**Searching among crystals with the hcp structure for a given entropy at 298 K**

Candidates from a set of 14 crystals with the hcp structure are calculated in turn, with PET-OMAD-S in UPET 0.3.1, until one has an entropy at 298 K within 1.0 J/(K·mol of atoms) of 27.4 J/(K·mol of atoms).

Earlier calculations give the volume per atom for every candidate. The values are as follows.

| candidate | volume per atom (Å³) |
|---|---|
| Ag | 16.641 |
| Lu | 27.046 |
| Y | 31.326 |
| Ba | 58.326 |
| Sr | 52.112 |
| Hf | 21.715 |
| Re | 14.560 |
| Mg | 22.413 |
| Tc | 13.995 |
| Ru | 13.310 |
| Be | 7.821 |
| Zr | 22.458 |
| Ti | 16.716 |
| Ir | 14.039 |

For crystals with the hcp structure, earlier results indicate that the entropy at 298 K is mostly higher where the volume per atom is larger. This serves as a guide.

For the first candidate, Zr, the calculated entropy at 298 K is 39.3 J/(K·mol of atoms). The result exceeds the target. The next candidate should have a smaller volume per atom, and Be, at 7.821 Å³, is chosen. It yields 9.0 J/(K·mol of atoms). A straight line through the last two results puts the target at a volume per atom of about 16.709 Å³. Of the remaining candidates, Ti is nearest, with 16.716 Å³. It gives 30.2 J/(K·mol of atoms). A straight line through the two most recent points reaches the target at a volume per atom of roughly 15.541 Å³. The nearest candidate left is Re, at 14.560 Å³, and its result is 37.8 J/(K·mol of atoms). The rule of thumb fails for Re, whose result moved away from the target. The volume per atom is therefore only a partial guide, and the search continues. Since the value is too high, the search moves to a smaller volume per atom. Ru, with 13.310 Å³, gives 26.8 J/(K·mol of atoms). This crystal is the one sought, and the search ends.